The biaxial strain in the (0001) plane at which WMo3N4 (P-6m2) attains a given volume per atom

At what biaxial strain in the (0001) plane does the volume per atom of WMo3N4 (P-6m2) come to 9.72 Å³, within 0.04 Å³? This is settled by calculations with PBE in the unnamed code. Calculations are available only at -3, -1.5, 0, +1.5 and +3 %.

The initial run at +1.5 % yields 10.37 Å³. The result is too high, and because stretching a crystal usually gives it more volume, the search moves to 0 %, where the value is 10.15 Å³. By a linear estimate from the last two runs, the target lies at about −2.9 %. The nearest setting, −3 %, yields 9.71 Å³. This is close enough to the target, and three runs suffice.

The following table gives all runs in the order of their execution.

```
strain (%)  volume per atom (Å³)
1.5                        10.37
0                          10.15
−3                          9.71
```